### Targeting a given minimum direct gap within crystals of space group P-4m2

Target: a minimum direct gap of 1.1 eV within 0.1 eV, among 12 crystals of space group P-4m2. Each candidate was calculated individually with BLYP using SIESTA 5.4.2. Prior to these calculations, the crystal structures were relaxed with PBEsol.

For all candidates, the mean atomic mass is already known and is given in the following table.

| candidate | mean atomic mass (u) |
|---|---|
| GaAlP2 | 40 |
| GaAlN2 | 31 |
| GaAlAs2 | 62 |
| HfTiO4 | 48 |
| LaTaO4 | 64 |
| Zr3HfO8 | 48 |
| ScTaO4 | 48 |
| HfGeO4 | 53 |
| HfSnO4 | 60 |
| YTaO4 | 56 |
| TaAlO4 | 45 |
| GaAlSb2 | 85 |

Within crystals of space group P-4m2, earlier results link a higher mean atomic mass to a smaller minimum direct gap in most cases. The candidates were chosen on this basis.

Starting with Zr3HfO8, the minimum direct gap comes out as 4.1 eV. This is above the target, so a crystal with a higher mean atomic mass was chosen next: GaAlSb2, whose mean atomic mass is 85 u. It gives 0.5 eV. Too low. Moving to a lower mean atomic mass, the next candidate is GaAlAs2 (62 u), which yields 1.1 eV. This crystal meets the criterion, and the search stops here.